We want to find which of 12 films that contain cadmium has a band gap of 1.00 eV, within 0.08 eV. We calculate the band gap for one candidate at a time with PBE in VASP. Each candidate's mean nearest-neighbour distance is known from earlier calculations. The values are as follows.

| candidate | crystal structure | film | mean nearest-neighbour distance (Å) |
|---|---|---|---|
| ZnCdO2(11-20) | P3m1 | 3.4 Å | 1.9458 |
| Ti2Cd(110) | I4/mmm | 10.1 Å | 2.8128 |
| HgCdTe2(11-20) | R3m | 7.0 Å | 2.8219 |
| Zn2Cd2HgS5(11-20) | R3m | 8.1 Å | 2.4086 |
| CdSe(110) | zinc blende | 4.4 Å | 2.6034 |
| ZnCdTe2(11-20) | P3m1 | 6.8 Å | 2.6800 |
| HgCdSe2(11-20) | – | 9 Å, Se at the surface | 2.6369 |
| CdHgSeS(11-20) | P3m1 | 8.6 Å | 2.5550 |
| MnCdTe2(11-20) | P-3m1 | 6.4 Å | 2.7497 |
| Li2CdAg3(10-10) | – | 8 Å, Cd at the surface | 2.7725 |
| Cd2Sn3O8(100) | C2/m | 10.6 Å | 2.0995 |
| Cd2SeS(11-20) | R-3m | 5.9 Å | 2.7357 |

Earlier results for films that contain cadmium show that those with a larger mean nearest-neighbour distance mostly have a smaller band gap. I use this to guide the choice. The first candidate is Li2CdAg3(10-10), and its band gap is 0.00 eV. The value falls short of the target. We therefore try Zn2Cd2HgS5(11-20), which has a smaller mean nearest-neighbour distance of 2.4086 Å, and obtain 1.52 eV. From a linear estimate based on the last two results, we expect the target near a mean nearest-neighbour distance of 2.5331 Å. The nearest remaining candidate is CdHgSeS(11-20), at 2.5550 Å, which yields 1.18 eV. The last two results suggest, by a straight line, a mean nearest-neighbour distance of about 2.6325 Å for the target. Among the candidates left, HgCdSe2(11-20) (2.6369 Å) is nearest, and its result is 1.06 eV. The search stops here, after four runs, because this crystal meets the target closely enough.